Among 13 crystals that contain lanthanum, we look for one with a density of 5.9 g/cm³ within 0.2 g/cm³. MACE-MPA-0 calculations in MACE 0.3.16 handle one candidate after the other. Each candidate comes with a known mean atomic mass, listed below.

```
candidate          mean atomic mass (u)
LaAuO2 (Pnnm)                     91.97
La2Si2O7 (C2/m)                   40.54
LaPd2Ge2 (I4/mmm)                 99.40
La3In4Cl (I4/mcm)                113.93
LaCuAg (P-6m2)                   103.44
La2YAl3O9 (Cmmm)                  39.44
LaMg2TaO6 (R-3)                   46.45
LaScPd2Sb4 (P4mm)                110.47
LiLaCdP2 (Pmmm)                   64.04
Ba2LaCu3O7 (Pmmm)                 55.09
LaY3Cl12 (P-6)                    51.94
LaYS3 (P3m1)                      64.80
La2AlRuO6 (R-3)                   50.19
```

This trend holds for crystals that contain lanthanum in earlier results: as the mean atomic mass gets higher, the density mostly gets higher. It guides which candidate comes next. The first candidate is LaPd2Ge2, with a density of 8.4 g/cm³. That is too high, so the next candidate has a lower mean atomic mass: Ba2LaCu3O7, at 55.09 u. It gives 6.4 g/cm³. From a straight line through the last two points, the target lies at a mean atomic mass near 44.01 u. The nearest remaining crystal, LaMg2TaO6 at 46.45 u, returns 5.9 g/cm³. LaMg2TaO6 meets the target with 5.9 g/cm³, after three runs.